Here we search for the pressure that gives BaO (rock salt) a minimum direct gap of 1.744 eV, within 0.010 eV, using PBEsol in Quantum ESPRESSO. The choice is limited to 0, 1.5, 3 and 6 GPa, the only settings at which runs can be made.

The first run, at 6 GPa, gives 1.614 eV.
The first result, taken at an end of the range, was too low. That leaves settings on one side only, so we go on with 1.5 GPa, which yields 1.813 eV.
A linear estimate from the last two runs points to about 3.1 GPa, so we run at 3 GPa, the closest setting, and get 1.746 eV.
This is within the tolerance, so the search stops here.

All runs described so far are collected in the following table in the order of calculation.

```
pressure (GPa)  minimum direct gap (eV)
6                                 1.614
1.5                               1.813
3                                 1.746
```